C-axis product of resistivity and mean free path of AlCo (CsCl type) as a function of strain along [001] under uniaxial stress

The question considered here is at which strain along [001] under uniaxial stress the c-axis product of resistivity and mean free path of AlCo (CsCl type) reaches 18.29 ×10⁻¹⁶ Ω m², to within 0.10 ×10⁻¹⁶ Ω m². It is answered by calculations with PBEsol in the unnamed plane-wave code. Only the settings -2, -1, +1 and +2 % are accessible to calculation.

The first run, at −2 %, gives 18.70 ×10⁻¹⁶ Ω m². A value that is too high at the extreme setting used first confines the search to one side. Accordingly, the next run is made at −1 % and gives 17.96 ×10⁻¹⁶ Ω m². The target of 18.29 ×10⁻¹⁶ Ω m² lies between the results for the neighbouring settings −2 % and −1 %, but neither result is within the tolerance. The closer of the two is −1 %, with 17.96 ×10⁻¹⁶ Ω m². A straight line between the two results reaches the target at about −1.4 %.